**CaS (rock salt): finding the pressure that gives the wanted elastic constant C11**

The task: find the pressure at which CaS (rock salt) has an elastic constant C11 of 162.54 GPa, within 2.00 GPa. We use PBE in Quantum ESPRESSO for each run. Only a fixed set of settings can be run: 0, 1, 2, 3 and 4 GPa.

The first run, at 0 GPa, gives 123.67 GPa. The first run sat at one end of the settings, and the value was too low. There is nowhere to go but the other way. So the next run uses 2 GPa, which gives 143.66 GPa. A straight line through the last two points meets the target at roughly 3.9 GPa. So we try 4 GPa next. The result is 163.20 GPa. That falls within the tolerance. We are done after three runs.